The question is at which pressure the lattice parameter a of Mg3ZnCd4Te8 (I-4m2) reaches 8.997 Å, within 0.005 Å. I approached it with PBEsol calculations in VASP. Calculations can only be run at the following settings: 0, 0.5, 1 and 1.5 GPa.

At 0 GPa, the calculation gives 9.097 Å. Because pressure usually shortens the lattice parameters, and the current value is too high, the appropriate next step is 1 GPa. The run there gives 9.030 Å.

Linearly, the target would be reached at about 1.49 GPa. The nearest setting available is 1.5 GPa, and it yields 9.000 Å. This meets the target within the tolerance. The search is complete after three runs.

All of the runs discussed so far are collected in the following table, in the sequence in which they were performed.

```
pressure (GPa)  a (Å)
0               9.097
1               9.030
1.5             9.000
```